We ask at which pressure the Fermi velocity of RuMo (WC type) reaches 5.27 ×10⁵ m/s, within 0.01 ×10⁵ m/s, and answer this with r2SCAN calculations in VASP. Runs are available at 0, 2.5, 5 and 7.5 GPa and at no other settings.

At 5 GPa, the starting point, the result is 5.38 ×10⁵ m/s. Since the result is too high and one run alone does not show the direction, a second run followed at 7.5 GPa. It yields 5.42 ×10⁵ m/s. From a straight line through the last pair of results, the target should be reached near -1.9 GPa. The nearest setting available to us is 0 GPa, and it yields 5.27 ×10⁵ m/s. That result lies within the tolerance, and no further runs were needed. The search took three runs in total.